## Which biaxial strain in the (001) plane brings the minimum direct gap of InP (zinc blende) to a set value?

For InP (zinc blende), find the biaxial strain in the (001) plane that gives a minimum direct gap of 1.16 eV, to within 0.01 eV. You compute each setting with G0W0@LDA in ABINIT. The structures come from an earlier relaxation with PBEsol, not with the method used here. For this task, you pick your runs from -1, 0, +1 and +2 % and from nothing else.

A first calculation at 0 % gives 1.27 eV. That is too high, and one run does not show which way to go, so the second run uses +2 %. It gives 1.04 eV. A linear estimate from the last two runs points to about +1.0 %. You take the closest setting, +1 %, and get 1.16 eV. The value is within the tolerance, and the search ends after three runs.